At which strain along [010] under uniaxial stress does the uniaxial stress of Al5Ga2InSb2As6 (Pm) come to 1.825 GPa, within 0.200 GPa? This is answered with PBEsol in VASP 6.6.1. Values can be obtained at -2, -1, +1 and +2 %, but not in between.

The search starts at +1 %. This gives 0.901 GPa. The next run uses +2 % and gives 1.760 GPa. This choice follows from the last result, which was too low, and from the fact that more stretching needs more tensile stress. With this, the target is reached. Two runs were needed in total.